Goal: a density of 8.22 g/cm³ (tolerance 0.02 g/cm³) for ZrHfO4 (P-4m2), by adjusting the biaxial strain in the (100) plane. Method: PBE in Quantum ESPRESSO 7.5. Calculations can be carried out at -1.2, 0, +1.2 and +2.4 % and at no other setting.

I started at +2.4 % and obtained 7.87 g/cm³. The value so far is too low. Since stretching a crystal usually lowers its density, I moved to +1.2 %, which gave 7.99 g/cm³.

The linear estimate from the two latest runs is −1.1 %. Taking the nearest setting, −1.2 %, I obtained 8.22 g/cm³. The result lies within the tolerance of the target, so no further runs are needed.